Which of 13 crystals of two elements has a band gap of 2.34 eV, to within 0.10 eV? We calculate the band gap for one candidate at a time, using PBE+D4 in VASP.

The mean atomic mass is already known for every candidate and is listed in the table below.

\begin{tabular}{lrr}
\hline
candidate & structure & mean atomic mass (u) \\
\hline
As2Se & I4\_1/amd & 76.3 \\
BeSe & zinc blende & 44.0 \\
SnSe2 & R3m & 92.2 \\
In3Se & Cu3Au type & 105.9 \\
AlN & wurtzite & 20.5 \\
CaS & rock salt & 36.1 \\
GaAs & zinc blende & 72.3 \\
MgS & rock salt & 28.2 \\
WC & WC type & 97.9 \\
WSe2 & P6\_3/mmc & 113.9 \\
ZrB2 & P6/mmm & 37.6 \\
PbS & P1 & 119.6 \\
MoS2 & R3m & 53.4 \\
\hline
\end{tabular}

For crystals of two elements, earlier results indicate that mean atomic mass and band gap mostly run against each other. A higher mean atomic mass tends to mean a smaller value of band gap, and we let this steer the search. The search opens with SnSe2, whose band gap is 0.00 eV. We are below the target and therefore move to a lower mean atomic mass. For ZrB2, at 37.6 u, we find 0.00 eV. Since the result is too low, we choose AlN, whose mean atomic mass of 20.5 u is lower. The calculation gives 4.24 eV. The straight line through the two latest results meets the target at a mean atomic mass of about 28.2 u. Among the remaining crystals MgS, with 28.2 u, is closest, and its result is 2.82 eV. A straight line through the last two results puts the target at a mean atomic mass of about 30.8 u. Of the candidates left, CaS comes nearest with 36.1 u, and it gives 2.32 eV. This crystal is therefore the one we were looking for.